## Finding the strain along [001] under uniaxial stress at which LaAlO3 (I4/mcm) reaches a target maximum zone-centre phonon frequency without LO shift

We seek the strain along [001] under uniaxial stress at which the maximum zone-centre phonon frequency without LO shift of LaAlO3 (I4/mcm) reaches 787.91 cm⁻¹ within 3.00 cm⁻¹, using calculations with PET-MAD-S 1.6 in UPET. Runs exist for -3, -1.5, 0, +1.5 and +3 % and for no other setting.

The first run, at 0 %, gives 773.81 cm⁻¹. This falls short of the target, and a single point does not show which way to move. A run at +1.5 % gives 762.22 cm⁻¹.

A linear estimate from the last two runs puts the target at about -1.8 %. The nearest setting available is -1.5 %, which gives 788.16 cm⁻¹. This lies within tolerance, so the search stops after three runs.